We looked for the pressure that brings the density of Ba2VBiN4 (P4mm) to 7.968 g/cm³, with a tolerance of 0.050 g/cm³, using PBEsol in VASP 6.6.1. The runs were limited to 0, 4, 8 and 16 GPa, so no other settings were available to us.

We started at 0 GPa and got 6.959 g/cm³.

Since pressure raises the density and our value was too low, it made sense to try 8 GPa next. That run gave 7.535 g/cm³.

Following a straight line through the two latest points, the target should be at roughly 14.0 GPa. At 16 GPa, the closest setting available, we get 7.987 g/cm³.

This is close enough to 7.968 g/cm³, and we are done after three runs.